For Ti4NiPt3Ge4 (R3m), we look for the biaxial strain in the (0001) plane at which the density equals 9.177 g/cm³ within 0.030 g/cm³. Each run uses PBEsol in VASP. The calculations cover only the settings -1.5, 0, +1.5 and +3 %.

The first run, at 0 %, gives 9.364 g/cm³. So far the value is too high. Given that stretching a crystal usually lowers its density, the search turns to +3 %, where the calculation yields 9.020 g/cm³. A linear estimate from the last two runs places the target near +1.6 %. We run at +1.5 %, the closest available setting, and obtain 9.190 g/cm³. The value falls within the tolerance, which concludes the search.